### Reaching a chosen volume per atom in Cr3SnO8 (C2/m) by adjusting biaxial strain in the (001) plane

Calculations with LDA in VASP are used to determine the biaxial strain in the (001) plane at which the volume per atom of Cr3SnO8 (C2/m) comes to 9.801 Å³, within a tolerance of 0.007 Å³. The settings available for the runs are limited to 0, +0.75, +1.5 and +2.25 %.

The first run, at 0 %, gives 9.750 Å³.

The result up to this point is too low. It is known that stretching a crystal usually gives it more volume, so the setting has to be shifted accordingly, and with +0.75 % the calculation gives 9.803 Å³. This meets the target: at +0.75 % the result is 9.803 Å³, reached after two runs in all.